The question is which biaxial strain in the (001) plane brings the density of SrTi2PbO6 (I-42m) to 6.81 g/cm³, within 0.01 g/cm³. It is answered by PBEsol calculations carried out with VASP. Runs are available at -1, -0.5, 0, +0.5 and +1 % and at no intermediate or further settings.

The first calculation is done at -1 % and gives 6.85 g/cm³.
So far the result is too high. From physics, stretching a crystal usually lowers its density. Accordingly, 0 % was run next, and it gave 6.77 g/cm³.
The straight line through the two most recent results crosses the target at about -0.50 %. At -0.5 %, the nearest setting available, the result is 6.81 g/cm³.
This is within the tolerance, so the search ends after three runs.